For CoNi5Ir2Si8 (Pm), the question is which strain along [010] under uniaxial stress gives a volume per atom of 12.637 Å³, within 0.006 Å³. Calculations with MACE-MPA-0, run in MACE, are used to answer it. Calculations are available only at the following settings: -2, -1, 0, +1 and +2 %.

The search starts at 0 %, and the value there is 12.695 Å³.

Because stretching a crystal usually gives it more volume, a result that is too high tells us which side to search on. The next run uses -2 % and gives 12.638 Å³. This is within the tolerance, so the search ends here.